**Setting the volume per atom of Sc2AlInN4 (P-4m2) by variation of biaxial strain in the (001) plane**

Target: volume per atom of Sc2AlInN4 (P-4m2) equal to 13.606 Å³, within 0.003 Å³. The biaxial strain in the (001) plane needed is found from PET-MAD-S 1.6+D3(BJ) calculations in UPET. The available settings are limited to -0.75, 0, +0.75 and +1.5 %.

The search begins at 0 %, which gives 13.554 Å³. Because stretching a crystal usually gives it more volume, and the value obtained so far is too low, the search was moved to +1.5 %. This run gave 13.614 Å³.

The results at 0 % and +1.5 % bracket the target. +0.75 %, between them, gives 13.601 Å³. The search ends without a match. +0.75 % and +1.5 % are adjacent settings whose results bracket the target of 13.606 Å³, yet both fall outside the tolerance. +0.75 % comes closest, at 13.601 Å³. Linear interpolation between them gives about +1.04 % for the target.

The runs are summarised in the following table, in order of execution.

```
strain (%)  volume per atom (Å³)
0                         13.554
1.5                       13.614
0.75                      13.601
```